Which pressure brings the band gap of In2PI (P-6m2) to 0.37 eV, within 0.05 eV, was established by successive rev-vdW-DF2 calculations with VASP 6.6.1. Only the settings 0, 1, 2 and 4 GPa can be examined, as the runs are restricted to these values.

At 0 GPa, the initial run yields 0.77 eV.
With the first run placed at one end of the range of settings and its result too high, the remaining candidates all lay on one side, and the following run, at 2 GPa, gave 0.22 eV.
Drawing a straight line through the last two points suggests a setting of about 1.5 GPa. The calculation at 1 GPa, the nearest possible value, gives 0.45 eV.
The search ended without a suitable setting. The target of 0.37 eV lies between the results for the neighbouring settings 1 GPa and 2 GPa, but neither comes within the tolerance. The closer of the two is 1 GPa, with 0.45 eV, and a straight line between the two results reaches the target at about 1.3 GPa.